The search concerns WMoSe2S2 (P3m1): which biaxial strain in the (0001) plane gives a mean nearest-neighbour distance of 2.4426 Å, within 0.0008 Å? It is carried out with PBE+D3(BJ) in GPAW 26.7.0. The available settings are limited to -0.75, 0, +0.75 and +1.5 %.

A first run at +1.5 % gives 2.4579 Å. So far the result is too high. It is known that stretching a crystal usually moves its atoms apart. The next setting was therefore +0.75 %, which gave 2.4527 Å. The last two runs, joined by a straight line, point to about -0.71 %. At -0.75 %, the nearest available, 2.4429 Å is obtained. With this, the target of 2.4426 Å is matched within the tolerance. The search ends here.